Among 12 films with (110) faces, one with an ionisation energy of 6.50 eV (tolerance 0.10 eV) is wanted. Candidates are calculated singly with HSE06@PBE in GPAW. Before these calculations, all structures had been relaxed with r2SCAN.

The table lists the band gap of each candidate, taken from earlier calculations.

| candidate | crystal structure | film | band gap (eV) |
|---|---|---|---|
| Cs2NaInCl6(110) | Fm-3m | 11.1 Å | 4.34 |
| SrCaOsH6(110) | F-43m | 10.4 Å | 3.05 |
| GaP(110) | zinc blende | 11.5 Å | 1.80 |
| TlI(110) | CsCl type | 14.9 Å | 2.36 |
| MgSe(110) | zinc blende | 6.3 Å | 3.51 |
| SrC2(110) | I4/mmm | 8.7 Å | 3.04 |
| Cs2SnCl6(110) | Fm-3m | 7.3 Å | 4.33 |
| BAs(110) | zinc blende | 22.0 Å | 1.04 |
| SnSiO4(110) | C222_1 | 15.3 Å | 4.45 |
| MgTe2(110) | Pa-3 | 12.4 Å | 1.68 |
| NaLiSiH6(110) | F-43m | 5.0 Å | 3.23 |
| CdSe(110) | zinc blende | 8.8 Å | 2.11 |

Previous results for films with (110) faces show band gap and ionisation energy rising together in most cases, with a larger band gap usually paired with a higher ionisation energy. This guides the selection.

1. For Cs2NaInCl6(110), the first candidate, the calculated ionisation energy is 7.84 eV.
2. The result is above the target. We move to a smaller band gap and try NaLiSiH6(110) (3.23 eV), which gives 5.64 eV.
3. A straight line through the two latest results suggests a band gap of about 3.66 eV. The next run is for MgSe(110), at 3.51 eV, and gives 6.53 eV.

This crystal matches the target of 6.50 eV, and the search ends after three runs.